Among 8 crystals of space group Cmmm, we calculate the minimum direct gap of one candidate at a time with vdW-DF-cx in SIESTA 5.4.2, looking for one within 0.1 eV of 3.4 eV. The structures themselves were not relaxed in these calculations. That step had been done earlier with PBE. What we already know is the mean atomic mass of each crystal:

| candidate | mean atomic mass (u) |
|---|---|
| GeSnO4 | 43 |
| Ba2SrHf3O9 | 69 |
| Lu3TaO7 | 74 |
| YSc2Al3O9 | 27 |
| Sc5InN6 | 35 |
| Y3TaO7 | 51 |
| La3TaO7 | 65 |
| Ta2O5 | 63 |

Previous results give us a rule of thumb for crystals of space group Cmmm. When their mean atomic mass is higher, their minimum direct gap is mostly larger too, and this guides the choice. The search begins with Sc5InN6, giving 0.5 eV. That is too low, so the next pick has a higher mean atomic mass: Ba2SrHf3O9, at 69 u. It gives 3.8 eV. The linear estimate from the last two results is a mean atomic mass of about 65 u. That makes La3TaO7, with 65 u, the nearest remaining match, and it gives 3.7 eV. The last two results, joined by a straight line, reach the target at a mean atomic mass of about 53 u. Among the remaining crystals, Y3TaO7 is nearest with 51 u, giving 3.4 eV. This crystal fits the target of 3.4 eV, and the search ends here.